Our task is to find the thickness of a film with (11-20) faces that brings the mean nearest-neighbour distance of ZnSiSb2 (R3m) to 2.5787 Å, within 0.0003 Å. Each trial is a calculation with PBE, run in the unnamed code. Runs can only be made at 4.3, 6.4, 8.6 and 10.7 Å.

We start at 4.3 Å. The result is 2.5433 Å.

The opening run, at one extreme of the settings, fell short of the target. Because of this, only settings on one side are left. We try 8.6 Å next and obtain 2.5786 Å.

This meets the target of 2.5787 Å within the tolerance. The search took two runs.